Our goal here: a density of 5.22 g/cm³ for YScN2 (P4/mmm), within 0.01 g/cm³, by choosing the right strain along [100] under uniaxial stress. All runs are done with PBE in Quantum ESPRESSO 7.5. Runs can only be done at the following settings: -4.5, -3, -1.5 and 0 %.

Our starting point is −3 %, with a result of 5.18 g/cm³.

A value that is too low has to be corrected, and because stretching a crystal usually lowers its density, the correction means going to −4.5 %. That run gives 5.22 g/cm³. The run at −4.5 % gives 5.22 g/cm³, which is within tolerance. The search took two runs.